We seek the pressure at which Na2LiAg2F5 (Imm2) has a lattice parameter c of 16.817 Å, within 0.030 Å. The calculations use PBE in VASP. The search is limited to the settings 0, 3, 6, 9 and 12 GPa.

At 0 GPa, the first run yields 17.276 Å. The value so far is too high. We know that pressure usually shortens the lattice parameters. The next setting is therefore 6 GPa. It gives 16.921 Å. A straight line through the last two runs reaches the target at about 7.8 GPa. The nearest available setting is 9 GPa. It gives 16.803 Å. The result is close enough to 16.817 Å. No further run is needed.